## Picking one of the crystals that contain zinc by its effective electron mass

The aim is to find, among 10 crystals that contain zinc, one with an effective electron mass of 0.163 mₑ, to within 0.008 mₑ. Candidates are calculated one after another with PBEsol, using VASP.

The table below collects the band gap for every candidate, as found in earlier calculations.

```
candidate          structure  band gap (eV)
TiZnIn2N4              P-6m2           0.32
MgZn5Te6                P3m1           1.25
Mg2ZnCdTe4             P-4m2           1.45
CaZn3O4                 R-3m           1.56
ZnIn2S4               spinel           1.28
Zn2CdTe3              P6_3mc           0.84
RbZnF3      cubic perovskite           3.64
ZnCd3Sn2O8                Pm           0.47
ZnCd3P8                 C222           0.72
Mg4ZnCdO6               C2/m           2.16
```

Earlier results for crystals that contain zinc show that those with a larger band gap mostly have a larger effective electron mass. This guides the choice of the next candidate.

1. First calculated: ZnCd3P8, giving 0.295 mₑ.
2. Since the value lies above the target, we take TiZnIn2N4, whose band gap is smaller at 0.32 eV. Its result is 0.085 mₑ.
3. A linear estimate through the last two points gives a band gap of about 0.47 eV. The remaining crystal closest to that is ZnCd3Sn2O8, at 0.47 eV. It comes out at 0.142 mₑ.

The runs are finished, with no crystal reaching the target. The search rule and the results collected so far suggest a band gap between 0.47 eV and 0.72 eV. Among the candidates not yet tried, none falls between these two values. The best result came from ZnCd3Sn2O8, at 0.142 mₑ.